Calculations with PBEsol, run in VASP 6.6.1, were set up to find the pressure at which the volume per atom of CuAg2Sn (Pmn2_1) reached 15.09 Å³, give or take 0.10 Å³. Only a fixed set of settings was available for the simulations: 0, 5, 10, 15 and 20 GPa.

Starting at 0 GPa, the calculation returned 16.77 Å³. The value so far was too high. Since pressure lowers the volume per atom, the next run used 10 GPa, which gave 15.56 Å³. Fitting a straight line to the last two runs gave an estimate of about 13.9 GPa. The closest available setting was 15 GPa, and it yielded 15.12 Å³. The value was within the tolerance of the target, which ended the search after three runs.